The biaxial strain in the (111) plane at which the volume per atom of InP (zinc blende) reaches 25.214 Å³, within 0.050 Å³, was determined from LDA calculations performed with CP2K. Runs can be performed only at the settings -1, 0, +1 and +2 %, and no intermediate values are accessible.

The first calculation, performed at 0 %, yielded 24.900 Å³. The value obtained so far was too low. Since stretching a crystal usually gives it more volume, the search moved to +1 %, which gave 25.246 Å³. This result agrees with the target within the tolerance, so that no further runs were required.